This report covers a search for the biaxial strain in the (0001) plane that gives Si4Ge3Sn2C3 (P3m1) a density of 4.686 g/cm³ within 0.010 g/cm³, based on rev-vdW-DF2 calculations in Quantum ESPRESSO. Only 0, +1.2, +2.4 and +3.6 % are available as settings for the runs.

At 0 %, the first calculation yields 4.777 g/cm³.

Status: the value is too high. It is known that stretching a crystal usually lowers its density. Setting +2.4 % lies on the side this indicates, and its result is 4.588 g/cm³.

The last two runs, joined by a straight line, point to roughly +1.2 %. Run at +1.2 %: 4.683 g/cm³.

That meets the target of 4.686 g/cm³ within the set tolerance, so no further runs are needed.